Using biaxial strain in the (0001) plane to adjust the strain normal to the plane of NbMoN2 (P-3m1)

Calculations with AM05 in SIESTA 5.4.2 are used to answer one question: at which biaxial strain in the (0001) plane does NbMoN2 (P-3m1) reach a strain normal to the plane of -0.92 %, within 0.10 %? Not every setting can be computed. The runs are limited to -2, -1, +1 and +2 %.

We start at -2 %. The result is 1.03 %. Here the result is too high. Since a crystal that is stretched in a plane usually gets thinner across it, we can tell where to look rather than guess. The next run uses +1 %, and it yields -0.46 %. From the last two points, a straight line predicts the target at roughly +1.9 %. At +2 %, the nearest available setting, we get -0.92 %. That is close enough to -0.92 %, and we can stop here.